Among 10 crystals of space group R3m, one with a maximum zone-centre phonon frequency without LO shift of 397 cm⁻¹, within 20 cm⁻¹, is sought. Candidates are calculated one at a time with MACE-MPA-0 in MACE.

Earlier calculations give the following values of volume per atom for the candidates:

```
candidate    volume per atom (Å³)
CdSnTeSe                   28.371
AlInCdO4                   12.685
Al2In3As3P2                25.786
Si3Ge                      21.075
AlGa4N5                    11.471
ZrMoSiN                    14.350
TaNbMnMo3                  15.867
YSc2AlN4                   11.507
Al4GaBiAs4                 24.846
HfSiC2                     13.450
```

Among crystals of space group R3m, those with a larger volume per atom have mostly had a lower maximum zone-centre phonon frequency without LO shift in earlier results, and the choice of candidates follows this.

1. The first candidate is AlInCdO4, with a maximum zone-centre phonon frequency without LO shift of 635 cm⁻¹.
2. Too high, hence a larger volume per atom. Si3Ge, at 21.075 Å³, gives 399 cm⁻¹.

With the result inside the tolerance of the target, this crystal is the one sought. The search took two runs.